Task: find which of 12 crystals of space group P4/m has a shear modulus of 49 GPa, within 6 GPa. Shear modulus is calculated one candidate at a time with PET-OMat-S in UPET 0.3.1.

Earlier calculations provide the following volumes per atom for the candidates.

\begin{tabular}{lr}
\hline
candidate & volume per atom (Å³) \\
\hline
Li2TaSbO6 & 11.5 \\
Mg4CoNiIr10B4 & 12.9 \\
Hf5NbB4 & 14.3 \\
LaLuB4C4 & 10.7 \\
BaSrCa8 & 45.3 \\
Rb2CdSnI6 & 44.7 \\
HfNb5B4 & 13.1 \\
Ta5NbB4 & 12.8 \\
Cs2SnPbI6 & 49.7 \\
Li2TaNbO6 & 11.7 \\
Li2BiSbO6 & 12.5 \\
Mg4GaNi5 & 13.7 \\
\hline
\end{tabular}

Among crystals of space group P4/m, a larger volume per atom has mostly gone with a lower shear modulus in earlier results. The search uses this to choose candidates.

Candidate one, HfNb5B4, yields 152 GPa. To bring the value down, Rb2CdSnI6 (volume per atom 44.7 Å³, so larger) is tried: 6 GPa. To raise the value, Hf5NbB4 (volume per atom 14.3 Å³, so smaller) is tried: 88 GPa. The search rule, applied to the data collected, narrows the required volume per atom to between 14.3 Å³ and 44.7 Å³. None of the candidates still untested lies inside these limits. Hf5NbB4 came closest, with 88 GPa. The search is therefore stopped without a crystal that meets the target of 49 GPa.